# The thickness of a film with (010) faces that gives NiSi (Pmmn) a chosen work function

The question here is at which thickness of a film with (010) faces the work function of NiSi (Pmmn) reaches 4.952 eV, within 0.002 eV. It is answered with PBEsol calculations in VASP 6.6.1. For this question the available runs cover 6.5, 8.1, 9.8 and 11.4 Å only.

The first run, at 11.4 Å, gives 4.958 eV. Too high at the extreme setting, so the next run moves inward. At 9.8 Å the result is 4.952 eV. With this the result falls inside the tolerance, so no further runs are needed.